## Search over pressure for a target density of Hf4Ti4CN7 (Amm2)

Calculations with UPET at the PET-MAD-S 1.6 level are used to find the pressure at which Hf4Ti4CN7 (Amm2) has a density of 10.17 g/cm³ ± 0.04 g/cm³. No runs are provided outside the set 0, 5, 10 and 20 GPa.

A first calculation at 20 GPa gives 10.50 g/cm³.

Value so far: too high. Physically, pressure raises the density. The search therefore moves to 10 GPa, with the result 10.15 g/cm³. That lies within the tolerance, so no further runs are made.